Which of 10 crystals of space group P3m1 has a minimum optical phonon frequency of 40 cm⁻¹, within 5 cm⁻¹? Calculations in UPET 0.3.1 with PET-OMat-S answer this, one candidate after another. The following table lists the mean nearest-neighbour distance of the candidates. Each value is taken from earlier calculations.

```
candidate,mean nearest-neighbour distance (Å)
In6AsP5,2.59
TiMoSiC3,1.96
Zn3HgTe3S,2.59
Co2RuMo3Si3,2.40
Mg5Zn3SeS7,2.42
Al2CS,2.05
Ge7Pb,2.54
ZnPbSeS,2.54
Al6AsP5,2.39
Al3NiCu,2.44
```

For crystals of space group P3m1, earlier results link mean nearest-neighbour distance and minimum optical phonon frequency. When the mean nearest-neighbour distance is larger, the minimum optical phonon frequency is mostly lower. This guides the search. The first crystal tried is Al6AsP5. The result is 56 cm⁻¹. Since the result is too high, the next candidate has a larger mean nearest-neighbour distance. It is Mg5Zn3SeS7, whose mean nearest-neighbour distance is 2.42 Å. The calculation gives 30 cm⁻¹. Since the result is too low, the next candidate has a smaller mean nearest-neighbour distance. It is Co2RuMo3Si3, whose mean nearest-neighbour distance is 2.40 Å. The calculation gives 40 cm⁻¹. This crystal meets the target within the tolerance. No further candidates are needed.